**Biaxial strain in the (010) plane as a handle on the mean nearest-neighbour distance of NaLi2Bi3S6 (C2/m)**

For NaLi2Bi3S6 (C2/m), we want the biaxial strain in the (010) plane that gives a mean nearest-neighbour distance of 2.770 Å within 0.003 Å. Calculations with PBE+D4 in CP2K settle this. Only the settings -1.5, 0, +1.5 and +3 % are available for runs.

The search begins with a run at 0 %, which gives 2.747 Å. Our value is too low. It is known that stretching a crystal usually moves its atoms apart. Following that, we try +3 % and obtain 2.772 Å. This is within the tolerance, so the search ends here.